Finding the pressure at which TiNiSi4 (Amm2) reaches a target lattice parameter a

The aim is to find the pressure at which TiNiSi4 (Amm2) has a lattice parameter a of 3.5317 Å, within 0.0020 Å. Each run is a MACE-MPA-0 calculation in MACE. The choice of setting is restricted to 0, 2.5, 5 and 7.5 GPa.

The first run, at 0 GPa, gives 3.5760 Å. Because pressure usually shortens the lattice parameters, a value that is too high calls for a move toward 2.5 GPa. That run gives 3.5553 Å. From the last two runs, a linear estimate gives roughly 5.4 GPa. The closest setting that can be used is 5 GPa. It yields 3.5422 Å. A linear estimate from the last two runs puts the target near 7.0 GPa. The next run is at 7.5 GPa, the closest setting available, and gives 3.5327 Å. This matches the target within tolerance. Four runs in total.